# FeCo (CsCl type): density as controlled by biaxial strain in the (001) plane

Target: a density of 8.293 g/cm³ ± 0.005 g/cm³ for FeCo (CsCl type). The setting varied is biaxial strain in the (001) plane, and each run is a SevenNet-l3i5 calculation in SevenNet. The available settings are limited to -2, -1, 0, +1 and +2 %.

The first run, at 0 %, gives 8.305 g/cm³.

The current value is too high, and stretching a crystal usually lowers its density. The search therefore continued with +2 %, which produced 8.277 g/cm³.

The last two runs, joined by a straight line, point to about +0.9 %. Taking the nearest available setting, +1 %, gives 8.292 g/cm³.

This meets the target within the tolerance, and the search finished after three runs.